Sought: the share of Zn replaced by Cd that gives ZnTe (zinc blende) a volume per atom of 34.78 Å³ ± 0.30 Å³. Method: SevenNet-0. Program: SevenNet. Calculations are available only at 0, 25, 50 and 75 %.

At 25 %, the calculation yields 31.14 Å³. This is too low. The direction of the dependence is not yet known, so a second run is made at 50 %. It gives 32.79 Å³.

By a linear estimate from the two latest runs, the target lies at about 80 %. The run is made at 75 %, the nearest possible setting, and gives 34.61 Å³. This meets the target within the tolerance. No further runs were made.